Which of these 14 films with (11-20) faces has a surface energy of 2.5 J/m², within 0.1 J/m²? I calculated the surface energy with PET-MAD-S 1.6 in UPET, one candidate at a time. The table below gives the mean nearest-neighbour distance of each candidate, taken from earlier calculations.

| candidate | crystal structure | film | mean nearest-neighbour distance (Å) |
|---|---|---|---|
| TaC(11-20) | P6_3/mmc | 3.7 Å | 2.06 |
| Zn2PI(11-20) | R3m | 8.1 Å | 2.36 |
| TaWC(11-20) | P3m1 | 4.6 Å | 2.09 |
| CoPdSeO(11-20) | R3m | 6.3 Å | 1.98 |
| Cd3HgTe3Se(11-20) | R3m | 6.8 Å | 2.73 |
| GaAuTe2(11-20) | P3m1 | 4.4 Å | 2.60 |
| SnPb4Se5(11-20) | R-3m | 4.4 Å | 2.80 |
| Al3Ga2Sb4As(11-20) | R3m | 4.3 Å | 2.55 |
| InAuSb2(11-20) | R3m | 4.5 Å | 2.66 |
| AlGa2SbP2(11-20) | P3m1 | 8.1 Å | 2.39 |
| Hg5Se4S(11-20) | R3m | 4.3 Å | 2.56 |
| Cd3SeS2(11-20) | P3m1 | 6.4 Å | 2.51 |
| In2BAs3(11-20) | P3m1 | 6.1 Å | 2.31 |
| Al2Ga3Sb5(11-20) | R3m | 4.4 Å | 2.62 |

For films with (11-20) faces, earlier results point to a pattern: a larger mean nearest-neighbour distance usually comes with a lower surface energy. That is what I went by here.

1. I started with Al3Ga2Sb4As(11-20), which gives 0.5 J/m².
2. To bring the value up I chose TaC(11-20), with a smaller mean nearest-neighbour distance (2.06 Å). It gives 2.5 J/m².

This crystal fits the target within the tolerance, and I stopped the search after two runs.